**Searching over share of Sb replaced by As for a target lattice parameter a in ZrTiAl2Sb2 (F222)**

The task is to find the share of Sb replaced by As at which ZrTiAl2Sb2 (F222) has a lattice parameter a of 5.4981 Å. A result within 0.0040 Å counts. We use rev-vdW-DF2 in CP2K. The available settings are 0, 8.33, 12.5 and 25 %. No values in between can be computed here.

The first run is at 25 %. It gives 5.4178 Å.
We started at the extreme setting. The value was too low. So we can only move in one direction, and 8.33 % comes next. It gives 5.4757 Å.
A linear estimate from the last two runs puts the target near 1.9 %. We take the closest setting we have, 0 %. The result is 5.4995 Å.
That meets the tolerance. No further runs are needed.